# Finding the share of Zn replaced by Cd at which ZnSe (P6_222) reached a chosen density

I wanted to know at which share of Zn replaced by Cd the density of ZnSe (P6_222) would come to 6.20 g/cm³, within 0.01 g/cm³. This was worked out with r2SCAN calculations in the unnamed code. For this question, the available settings were 0, 33.3, 66.7, 83.3 and 100 %, and each run used one of these values.

I started at 83.3 %, which gave 6.17 g/cm³.

The value was below the target. Since one run could not show the direction, a second run was made at 100 %, which gave 6.20 g/cm³. The result was within the tolerance, and the search ended here after two runs.